The goal is a transverse strain of -0.158 % for HfVCN (R3m), with a tolerance of 0.030 %, and the setting we vary is the strain along [1-100] under uniaxial stress. Each run is an r2SCAN calculation in VASP 6.6.1. Runs exist for -1.5, -0.75, +0.75 and +1.5 %. Those are the only settings we can pick from.

Starting at -0.75 %, the result is 0.170 %. The current value is too high. It is known that a crystal that is stretched in one direction usually shrinks across it. Following that, the next setting is +1.5 %, with a result of -0.336 %.

A straight line through the last two results hits the target at roughly +0.71 %. The nearest setting to that is +0.75 %, which gives -0.170 %. Since this is within the tolerance of the target value, there is no need for another run.